Among 11 crystals that contain beryllium, I searched for one whose band gap is 0.55 eV to within 0.08 eV. Each candidate was calculated separately with WC in GPAW.

I start from the formation energy of the candidates, which earlier calculations have already determined. The values are listed below.

| candidate | structure | formation energy (eV/atom) |
|---|---|---|
| CaBe2Ge2 | P4/nmm | -0.32 |
| BeHgS2 | P6_3mc | -0.52 |
| BeCd2HgSe4 | Pmm2 | -0.50 |
| NaBe2Ge2 | P4/nmm | 0.03 |
| LiBe2Ge2 | P4/nmm | -0.03 |
| BeCd2HgS4 | Pmm2 | -0.60 |
| Be3HgSe2S2 | P3m1 | -0.68 |
| LiBeSb | P6_3mc | -0.29 |
| ZnBeS2 | P3m1 | -0.93 |
| Be3CdS4 | P3m1 | -0.90 |
| Be2C | antifluorite | -0.26 |

For crystals that contain beryllium, earlier results show that a higher formation energy mostly goes with a smaller band gap, and I choose the next candidate on that basis.

1. I began with CaBe2Ge2, whose band gap I calculated as 0.00 eV.
2. The result is below the target. Next came BeHgS2, with a lower formation energy of -0.52 eV/atom, which gave 0.75 eV.
3. The two latest results, joined by a straight line, point to a formation energy of roughly -0.47 eV/atom. I chose BeCd2HgSe4, whose formation energy of -0.50 eV/atom is closest, and got 0.40 eV.

After three runs, I am ending the search without a match. Based on the results so far and the rule guiding the search, the crystal I am looking for should have a formation energy between -0.52 eV/atom and -0.50 eV/atom, but none of the untried candidates falls in that range. The closest result was that of BeCd2HgSe4, with 0.40 eV.